The goal is a crystal with a band gap of 3.05 eV, within 0.20 eV, from among 10 crystals of three elements. Each candidate is computed separately using revPBE in GPAW. Relaxation of the structures was done separately, with PBEsol, before the present calculations. The mean atomic mass of each candidate is already known and is listed below.

```
candidate         mean atomic mass (u)
Mg3ZnO4 (Cmmm)                    25.3
SiGeO4 (Cmmm)                     27.5
HfSn2O6 (I4/mmm)                  56.9
MgZn2S3 (P3m1)                    41.9
Co3PtSi8 (Pmmm)                   49.7
SiGeO4 (P321)                     27.5
HfSO (P2_13)                      75.5
Si3Ge3N8 (Pm)                     29.6
CsSbF6 (R-3)                      46.1
In2Cu3Ag3 (Pmm2)                  93.0
```

Earlier results for crystals of three elements show that those with a higher mean atomic mass mostly have a smaller band gap. This guides the choice.

The search starts with MgZn2S3, which gives 2.48 eV. To raise the value, a candidate with a lower mean atomic mass is taken: SiGeO4 (Cmmm), at 27.5 u. The result is 3.20 eV. The target was 3.05 eV. This crystal meets it within the tolerance, so the search stops here.